### Search among crystals that contain nitrogen for a target density

I looked for a crystal among 12 crystals that contain nitrogen with a density of 6.27 g/cm³, within 0.20 g/cm³, calculating the density for one candidate at a time with PET-OMAD-S in UPET 0.3.1. Each candidate's mean atomic mass is known in advance, as shown in the table below.

| candidate | structure | mean atomic mass (u) |
|---|---|---|
| CaHfN2 | I4_1/amd | 61.6 |
| ZrHf2C2N | P-3m1 | 81.0 |
| Y3Ga3In2N8 | Cm | 51.1 |
| ZrHf5N6 | C2/m | 89.0 |
| Zr3HfN4 | P-3m1 | 63.5 |
| YIn2N3 | Immm | 60.1 |
| Hf2TiC2N | P-3m1 | 73.8 |
| LaScGaN3 | I4mm | 49.3 |
| ZnSnN2 | F-43m | 53.0 |
| Sr2CaBiN | P4/mmm | 87.7 |
| AlGaIn6N8 | Pm | 56.1 |
| Sc3Ga2InN6 | C2 | 39.4 |

To choose among the candidates, I relied on earlier results for crystals that contain nitrogen: in these, the density is mostly higher where the mean atomic mass is higher.

1. Starting with AlGaIn6N8, I obtain 6.49 g/cm³.
2. The value is above the target. Moving to a lower mean atomic mass, I calculated Y3Ga3In2N8, whose mean atomic mass is 51.1 u, and found 6.95 g/cm³.
3. Contrary to expectation, Y3Ga3In2N8 ends up further from the target, a reminder that the mean atomic mass is not all that counts. I continued from this point. Since the result exceeds the target, the next candidate has a lower mean atomic mass. I took LaScGaN3 (49.3 u) and obtained 6.15 g/cm³.

That is within the tolerance of the target, and I stopped the search at this crystal.